Among 16 crystals that contain strontium, a crystal with a formation energy of -0.5003 eV/atom, within 0.1000 eV/atom, was sought. Candidates were calculated one after another using MACE-MPA-0 in MACE 0.3.16. The table below gives the known mean atomic mass of each candidate.

```
candidate     structure  mean atomic mass (u)
SrHfTiSnO6        F-43m                    53
BaSrZn2Ge2        P-6m2                    83
SrZr3O6             R32                    46
BaSrZrHfO6         Pmmm                    59
Ba2SrZr2SnO9       P3m1                    54
Ba2SrZrTi2O9       Cmmm                    46
NaSrIn3P4         P-43m                    64
BaSr2Ta3O9         Cmmm                    67
Sr2ZrNbO6          Pmm2                    46
Ba2SrTi3O9         Cmmm                    43
BaSrPb2O6          P4mm                    74
SrMgZrSnO6          I-4                    42
SrHfCO              R3m                    74
SrCaTi2O6           R3m                    32
Sr2GaSbO6        P4/mcc                    46
Sr2HfPbO6          P4/m                    66
```

In earlier results for crystals that contain strontium, a higher formation energy was mostly found where the mean atomic mass was higher. This trend guided the search.

The search began with Ba2SrTi3O9, whose formation energy came out as -3.2426 eV/atom. Being too low, the value called for a crystal with a higher mean atomic mass. BaSrZn2Ge2, at 83 u, was chosen and gave -0.5060 eV/atom. This crystal was accepted as the one sought, which ended the search.